Target: a band gap of 2.59 eV, within 0.06 eV. Candidates: 8 crystals that contain gallium. Each is calculated with PBEsol in GPAW 26.7.0, one at a time. Before these calculations, all structures had been relaxed with r2SCAN. The candidates and their known mean atomic mass are listed here.

| candidate | structure | mean atomic mass (u) |
|---|---|---|
| GaIn2As2N | I-4m2 | 77.2 |
| Al2Ga3Sb5 | C2 | 87.2 |
| GaIn5Sb5As | Cm | 110.6 |
| Al2GaIn5Sb5P3 | Pm | 87.5 |
| AlGa2In2P5 | C222 | 55.1 |
| Al2GaAsP2 | I-4m2 | 43.4 |
| Ga3In3Sb5As | Cm | 103.1 |
| Ga2O3 | R-3c | 37.5 |

The choice is guided by earlier results for crystals that contain gallium. In these, the band gap is mostly smaller where the mean atomic mass is higher. GaIn2As2N is calculated first. The band gap is 0.00 eV. To bring the value up, a crystal with a lower mean atomic mass is chosen. This is Ga2O3 (37.5 u), which gives 2.63 eV. That is within the tolerance, so this crystal is the one sought. The search took two runs.